## Ionisation energy among films with (001) faces

Which of 10 films with (001) faces has an ionisation energy of 7.05 eV, within a tolerance of 0.10 eV? To answer this, the ionisation energy is computed for each candidate in turn with r2SCAN in VASP 6.6.1.

The table below lists the mean nearest-neighbour distance of every candidate, taken from earlier calculations.

| candidate | crystal structure | film | mean nearest-neighbour distance (Å) |
|---|---|---|---|
| YbTe(001) | rock salt | 9.3 Å | 3.104 |
| MgO(001) | rock salt | 6.3 Å | 2.088 |
| CaCl2(001) | Pnnm | 10.3 Å | 2.668 |
| YNbO4(001) | P2/c | 5.3 Å | 1.924 |
| BiVO4(001) | I4_1/a | 8.7 Å | 1.830 |
| HfTiO4(001) | C2/m | 6.5 Å | 1.893 |
| ZnS(001) | P4_2/mnm | 3.8 Å | 2.197 |
| MgInBr3(001) | Pnma | 15.1 Å | 2.735 |
| PbSe(001) | rock salt | 9.2 Å | 2.988 |
| SiO2(001) | rutile | 4.0 Å | 1.652 |

For films with (001) faces, the ionisation energy has been found in most cases to decrease as the mean nearest-neighbour distance increases, which informs the selection of the next candidate. Starting with SiO2(001), the calculated ionisation energy amounts to 7.26 eV. Since the value exceeds the target, the search turns to a crystal with a larger mean nearest-neighbour distance, namely BiVO4(001) (1.830 Å). The result is 7.47 eV. For BiVO4(001), the result moved away from the target in spite of the rule of thumb. Evidently the mean nearest-neighbour distance is not all that matters, and further candidates are considered. As the result is too high, MgO(001) is chosen next, its mean nearest-neighbour distance of 2.088 Å being larger. It produces 5.45 eV. The last two results, taken along a straight line, suggest a mean nearest-neighbour distance near 1.884 Å. Among those not yet calculated, HfTiO4(001) comes closest at 1.893 Å. Its result is 6.98 eV. This crystal thus satisfies the condition of the search, which ends here.